Using VASP with PBEsol, several runs were made to find the strain along [110] under uniaxial stress at which Mg2ZnPd (P4/mmm) has a minimum optical phonon frequency of 100.36 cm⁻¹, allowing a difference of 0.40 cm⁻¹. It should be kept in mind that runs are possible only at -3, -2, -1 and 0 %.

The search starts at 0 %, where the result is 98.44 cm⁻¹. Since the first result was too low and it came from the setting at the very end of the range, the search had to move in the only direction left. This led to -2 %, which gave 104.17 cm⁻¹.

Following a straight line through the last two points, the target should be reached at about -0.7 %. At -1 %, the closest setting available, the result is 100.24 cm⁻¹. This is within the tolerance of the target, so the search ends here.